### A crystal with a chosen maximum zone-centre phonon frequency without LO shift among crystals of space group P4/mmm

There are 11 crystals of space group P4/mmm to choose from. We want one with a maximum zone-centre phonon frequency without LO shift of 264.8 cm⁻¹, give or take 20.0 cm⁻¹. We calculate one candidate at a time with PBEsol in VASP. The table below lists the volume per atom of each candidate. These values come from earlier calculations.

```
candidate,volume per atom (Å³)
CaYPS,22.16
NbWMo2,15.89
AlRh2Ir,13.58
TiIn,18.42
HfTaMo2,16.97
BaSrHfSnO6,13.86
Hg2SeS,21.70
HgSnS2,21.80
Cd3SnTe4,27.93
Ba2TaAlO6,12.83
Ti2CoCu,13.30
```

I used a trend from earlier results for crystals of space group P4/mmm. In these, a larger volume per atom mostly comes with a lower maximum zone-centre phonon frequency without LO shift.

For TiIn, the first candidate, we get 240.3 cm⁻¹.

The value is too low, so the next crystal needs a smaller volume per atom. We try HfTaMo2 (16.97 Å³) and get 211.0 cm⁻¹.

HfTaMo2 did not behave as expected. Its result is further from the target. This shows that volume per atom is not the only factor. We keep searching. Since the result is too low, we look for a smaller volume per atom. NbWMo2 has 15.89 Å³. Its result is 273.9 cm⁻¹.

That matches the target of 264.8 cm⁻¹ within the tolerance. The search ends with this crystal.